A worked search: effective hole mass across crystals of space group P3m1

Which of 10 crystals of space group P3m1 has an effective hole mass of 2.312 mₑ, to within 0.080 mₑ? We calculate the effective hole mass for one candidate at a time, using PBEsol in FLEUR MaX-R8.1. Earlier calculations provide the following values of the band gap for the candidates.

```
candidate,band gap (eV)
Al3As2P,1.267
ScAlP2,1.572
AlInP2,1.375
AlGaAsP,1.092
Al3SbAsP,0.427
SiSnC2,0.944
LuCuBrN,1.622
CsHfTlF6,5.849
MgCdTe2,1.279
ZnHgS2,0.382
```

Among crystals of space group P3m1, a larger band gap has mostly gone with a larger effective hole mass in earlier results, and this helps us decide what to try next.

The search starts with AlGaAsP, for which we obtain 0.206 mₑ.

The result is below the target, so the next candidate should have a larger band gap. We choose CsHfTlF6, with 5.849 eV, and get 2.587 mₑ.

The result is above the target, so the next candidate should have a smaller band gap. We choose ScAlP2, with 1.572 eV, and get 2.282 mₑ.

This is within the tolerance, so this crystal is the one we were looking for.